# Matching a set density of states near the Fermi level among films that contain magnesium

Among 11 films that contain magnesium, the search looks for a density of states near the Fermi level of 0.9 states/eV per atom, within 0.1 states/eV per atom. Each candidate is calculated in turn with PBEsol in VASP 6.6.1. Known mean nearest-neighbour distance of the candidates, from earlier calculations, is listed below.

```
candidate         crystal structure                     film  mean nearest-neighbour distance (Å)
LiMgPtSn(110)                 F-43m                    9.1 Å                               2.6996
MgSc6Zn2Al3(110)                  –   7 Å, Zn at the surface                               2.8893
Mg3Cd(111)                        –  13 Å, Cd at the surface                               3.1029
MgCu3(11-20)                   R-3m                    5.4 Å                               2.4710
MgAl2(10-11)                  P-3m1                    5.1 Å                               2.7422
DyMg(110)                 CsCl type                    5.3 Å                               3.2268
MgAg2(001)                     Cmcm                    4.8 Å                               2.8164
MgInPtSi(10-10)                   –   7 Å, In at the surface                               2.5561
MgZr6Sn(111)                      –  10 Å, Sn at the surface                               3.0350
MgAgSb(110)            half-Heusler                   11.4 Å                               2.7525
MgCuSb(110)            half-Heusler                    8.7 Å                               2.6064
```

Among films that contain magnesium, a larger mean nearest-neighbour distance has mostly gone with a higher density of states near the Fermi level in earlier results, and the choice follows this.

1. For MgCuSb(110), the first candidate, the result is 0.2 states/eV per atom.
2. Below the target. A larger mean nearest-neighbour distance is tried with MgAg2(001) (2.8164 Å), which gives 0.4 states/eV per atom.
3. To bring the value up, MgSc6Zn2Al3(110) follows, whose mean nearest-neighbour distance of 2.8893 Å is larger. Result: 0.9 states/eV per atom.

This is the crystal the search was for, and no further candidate is checked.